For CaF2 (fluorite), we search for the share of Ca replaced by Mg that gives a lattice parameter a of 5.5898 Å within 0.0300 Å, using revPBE in SIESTA. The data set contains runs at 0, 25, 50, 75 and 100 % only.

Starting at 50 %, the calculation gives 5.3460 Å.

Since the value is too low and one run gives no direction, the next run goes to 100 %. It returns 5.0723 Å.

The last two runs, joined by a straight line, point to about 5 %. The closest available setting, 0 %, gives 5.5920 Å.

That matches the target of 5.5898 Å within the tolerance, and the search ends after three runs.

This table collects the runs described so far and keeps their order of execution.

```
share replaced (%)   a (Å)
50                  5.3460
100                 5.0723
0                   5.5920
```